Finding the biaxial strain in the (001) plane that gives SiSn3C4 (P-43m) a chosen mean nearest-neighbour distance

At which biaxial strain in the (001) plane does the mean nearest-neighbour distance of SiSn3C4 (P-43m) reach 2.0618 Å, within 0.0008 Å? Calculations with RPBE in SIESTA answer the question. Calculations are available only at -0.5, 0, +0.5 and +1 %.

The first run, at 0 %, gives 2.0553 Å. So far the value is too low. It is known that stretching a crystal usually moves its atoms apart, and this points to +1 % as the next setting. The calculation there gives 2.0636 Å. The results at 0 % and +1 % bracket the target. The next setting, +0.5 %, lies between them and gives 2.0595 Å. No available setting meets the target of 2.0618 Å. Its value lies between the results for the neighbouring settings +0.5 % and +1 %, but both miss the tolerance. The nearest is +1 %, at 2.0636 Å, and a linear interpolation places the target at about +0.78 %.

For reference, the runs are summarized below in the order in which they were performed.

```
strain (%)  mean nearest-neighbour distance (Å)
0                                        2.0553
1                                        2.0636
0.5                                      2.0595
```